Search for the pressure at which Al2GaB3N6 (Amm2) reaches a set lattice parameter c

At which pressure does the lattice parameter c of Al2GaB3N6 (Amm2) come to 14.849 Å, within 0.002 Å? I settle this with LDA calculations in CP2K. The protocol allows runs at 0, 1, 2, 3 and 4 GPa and at no other settings.

I begin with a run at 0 GPa and obtain 14.873 Å.

The result so far is too high. Since pressure usually shortens the lattice parameters, I move to 1 GPa, which gives 14.860 Å.

The linear estimate from the last two runs is about 1.8 GPa. The closest setting is 2 GPa. It gives 14.848 Å.

The result lies within the tolerance. I end the search after three runs.